Required pressure for a given minimum direct gap of CdSe (wurtzite)

Goal: find the pressure that brings the minimum direct gap of CdSe (wurtzite) to 1.03 eV within 0.02 eV, using PBEsol+D3 calculations in SIESTA. I can run the calculation at 0, 2, 4, 6 and 8 GPa and at no other setting.

My first setting was 0 GPa, which gives 0.79 eV. I began at one end of the available settings. The value was too low, so the only settings left to try were on one side, and I continued with 4 GPa. It gave 0.96 eV. From the last two runs, a linear estimate points to about 5.6 GPa, so I chose 6 GPa as the nearest available setting. It gives 1.03 eV. The result is within tolerance of the target, so no further runs are needed. Total: three runs.